The task is to find the strain along [100] under uniaxial stress at which the volume per atom of Ti4CN3 (C2/m) reaches 9.337 Å³, within 0.006 Å³, using LDA calculations in SIESTA. Runs are possible at -0.8, 0, +0.8 and +1.6 % only, so the answer has to be one of these settings.

With the setting at 0 %, the first result is 9.298 Å³. It is known that stretching a crystal usually gives it more volume. With the current value too low, this points to +1.6 %, and the result there is 9.378 Å³. Drawing a straight line through the last two results puts the target at about +0.78 %. Of the available settings, +0.8 % is nearest, and it gives 9.338 Å³. Here the target of 9.337 Å³ is met within the tolerance, after three runs in total.

The complete set of runs, in the order in which they were made, is given in the table below.

| strain (%) | volume per atom (Å³) |
|---|---|
| 0 | 9.298 |
| 1.6 | 9.378 |
| 0.8 | 9.338 |